The question here is which strain along [11-20] under uniaxial stress sets the uniaxial stress of CoNiSi4 (R-3m) to 4.415 GPa, within 0.400 GPa, and we answer it with PBEsol calculations in VASP. Only the settings -2, -1, +1 and +2 % are open to calculation.

The first run, at +1 %, gives 2.253 GPa.

The current result is too low. It is known that more stretching needs more tensile stress. The search accordingly steps to +2 %, where the value becomes 4.534 GPa.

The result meets the target within the tolerance, and the search stops after two runs.

Between the runs, the value of exactly 4.415 GPa corresponds to about +1.95 %.